The pressure at which ZrSnSeS3 (P3m1) reaches the change in volume per atom I was after

At which pressure does the change in volume per atom of ZrSnSeS3 (P3m1) come to -9.04 %, within 0.40 %? I tried to answer this with PBE+D3(BJ) calculations in GPAW 26.7.0. I could only run the calculations at 1.5, 3, 4.5 and 6 GPa, so the answer has to come from those settings.

I began with 6 GPa, which gives -10.95 %. Because I had started at an extreme setting and fallen short, there was only one direction left to go. I moved to 3 GPa and obtained -6.73 %. The linear estimate from the last two runs is about 4.6 GPa. The nearest setting I can use is 4.5 GPa, which gives -9.01 %. Since this is within the tolerance, there was no need for another run.